Crystals of space group P2_1/c: locating a target band gap

Given 9 crystals of space group P2_1/c, we look for one whose band gap equals 4.98 eV within 0.20 eV, calculating candidates one by one with r2SCAN in the unnamed code. Earlier calculations give the following values of mean nearest-neighbour distance for the candidates.

```
candidate  mean nearest-neighbour distance (Å)
HfO2                                    2.0737
HfSe2                                   2.6630
LiNbO3                                  1.8982
HfS2                                    2.5358
MgSiO3                                  1.6923
CoP2                                    2.1974
MgInPO5                                 1.6986
PdIrGe2                                 2.4665
Li2SeO4                                 1.7214
```

The choice is guided by a trend seen in earlier results for crystals of space group P2_1/c: a larger mean nearest-neighbour distance mostly comes with a smaller band gap.

Start with HfO2. The result is 4.59 eV.

This is too low, so a crystal with a smaller mean nearest-neighbour distance is tried next: LiNbO3, whose mean nearest-neighbour distance is 1.8982 Å. It gives 3.83 eV.

Contrary to the expected trend, LiNbO3 lies further from the target. The mean nearest-neighbour distance alone does not decide the outcome, and we proceed. As the value was too low, MgSiO3 was taken next because of its smaller mean nearest-neighbour distance of 1.6923 Å. A value of 5.64 eV was obtained.

From the last two results, a linear estimate gives a mean nearest-neighbour distance of roughly 1.7674 Å. Among the candidates left, Li2SeO4 is nearest with 1.7214 Å. The result is 5.03 eV.

The result meets the target of 4.98 eV, so this is the crystal that was looked for.